**Zn2Sn3O8 (C2/m): finding the pressure that gives the wanted volume per atom**

I want to know at which pressure the volume per atom of Zn2Sn3O8 (C2/m) reaches 12.298 Å³, within 0.020 Å³. I answer this with rigid-ion Morse calculations in LAMMPS. The available runs cover 0, 1.5, 3 and 4.5 GPa and nothing in between.

The first run, at 4.5 GPa, gives 11.860 Å³. At this point the value was too low, and it is known that pressure lowers the volume per atom. Following that, I tried 3 GPa, which gave 11.999 Å³. Drawing a straight line through the last two results puts the target at about -0.2 GPa. At 0 GPa, the nearest setting I can use, the result is 12.312 Å³. That is within the tolerance, so I ended the search here after three runs.